# Finding the share of Ta replaced by Hf that gives Ta3Sn (Pm-3n) a chosen distance to the site's neighbours

Our question concerns Ta3Sn (Pm-3n): which share of Ta replaced by Hf yields a distance to the site's neighbours of 3.0739 Å within 0.0050 Å? We proceed by running PBEsol calculations in VASP. Since calculations could be done at 0, 4.17, 8.33 and 16.67 % only, the question must be answered among these values.

A first calculation at 16.67 % yields 3.0864 Å. Starting from the end of the range gave a value that was too high. That leaves settings on one side only. With 8.33 % the result is 3.0848 Å. Still short of the target, we push on to 4.17 %, where the result is 3.0847 Å. The last step went the right way but not far enough, so we move on to 0 %. It gives 3.0583 Å. Neither 0 % nor 4.17 % gives a result within the tolerance, although 3.0739 Å lies between their results and the two are adjacent settings. The best we can report is 4.17 %, with 3.0847 Å. A linear estimate places the target near 2.5 %.